## Search over biaxial strain in the (11-20) plane for a chosen density of CdPbTe2 (R-3m)

Which biaxial strain in the (11-20) plane brings the density of CdPbTe2 (R-3m) to 8.035 g/cm³, give or take 0.006 g/cm³? The answer comes from PBEsol calculations in GPAW 26.7.0. No values are stored for settings other than -0.5, 0, +0.5 and +1 %.

A first calculation at +1 % yields 7.913 g/cm³.

It is known that stretching a crystal usually lowers its density. With the current value too low, the next setting is 0 %, and it gives 7.995 g/cm³.

By a linear estimate from the last two runs, the target lies at about -0.49 %. Running at -0.5 %, the nearest available setting, gives 8.036 g/cm³.

That result is close enough to 8.035 g/cm³, and the search stops after three runs.